# Finding a crystal with a chosen mean nearest-neighbour distance among crystals that contain phosphorus

The aim is to find which of 15 crystals that contain phosphorus has a mean nearest-neighbour distance of 2.347 Å, to within 0.020 Å. The mean nearest-neighbour distance is calculated with LDA in CP2K, one candidate at a time. Each candidate is listed below together with its mean atomic mass, which is already known.

\begin{tabular}{lrr}
\hline
candidate & structure & mean atomic mass (u) \\
\hline
Ti2As3P2Cl3 & Cm & 48.88 \\
B2PN & P-3m1 & 16.65 \\
Ga2InAs2P & I-4m2 & 72.51 \\
Ga2PN & P-3m1 & 46.11 \\
ZnPbAsP & P3m1 & 94.62 \\
AlGaIn2As2P2 & Fmm2 & 67.27 \\
MgGeP2 & I-42d & 39.72 \\
YScP2O8 & I-4m2 & 26.98 \\
Al3SbP2 & Imm2 & 44.11 \\
Co2BiP & P-6m2 & 89.45 \\
Al4AsP3 & Pm & 34.47 \\
Zn2PF & P-6m2 & 45.18 \\
KSnP & P6\_3mc & 62.93 \\
Al2InBP4 & P3m1 & 37.94 \\
In4SbP2N & R3m & 82.12 \\
\hline
\end{tabular}

For crystals that contain phosphorus, previous results indicate that the mean atomic mass and the mean nearest-neighbour distance tend to rise together, a higher mean atomic mass mostly accompanying a larger mean nearest-neighbour distance. The next candidate is chosen with this in mind. First, B2PN is calculated, giving a mean nearest-neighbour distance of 1.903 Å. This is too low, so the next candidate has a higher mean atomic mass: KSnP, with 62.93 u. It gives 2.775 Å. A linear estimate based on the last two results puts the required mean atomic mass at about 40.21 u. The nearest candidate left is MgGeP2, with 39.72 u, and the calculation gives 2.361 Å. Being within the tolerance, this crystal satisfies the search, and no further candidates are examined.